Which of 11 sheets that contain sulfur has an electron affinity of 4.255 eV, within 0.060 eV? The electron affinity is calculated with HSEsol in VASP, one candidate at a time. Relaxation of the structures had been done with PBE+D3(BJ) in advance. Each candidate's band gap, known from earlier calculations, is given in the following table.

```
candidate                   form  band gap (eV)
ScBiS3              single layer          2.779
PtS2                    5 layers          0.746
Al2SeS              single layer          2.773
ZrS2       turned 180°, S over S          1.677
BiSbS3                  2 layers          1.337
GaInS2                  2 layers          2.413
SnS2       turned 180°, S over S          2.207
ZrSnS4                  2 layers          0.920
In2S3      turned 180°, S over S          1.673
InS                 single layer          2.763
HfSeS                   2 layers          1.305
```

Guiding the choice here is a trend from earlier results for sheets that contain sulfur, in which a larger band gap mostly comes with a smaller electron affinity.

Starting with Al2SeS, the electron affinity comes out as 3.880 eV.

GaInS2 follows, as its band gap of 2.413 eV is smaller and the last result was too low. The result is 4.377 eV.

InS follows, as its band gap of 2.763 eV is larger and the last result was too high. The result is 4.254 eV.

Here the result falls within the tolerance, identifying this crystal as the one looked for.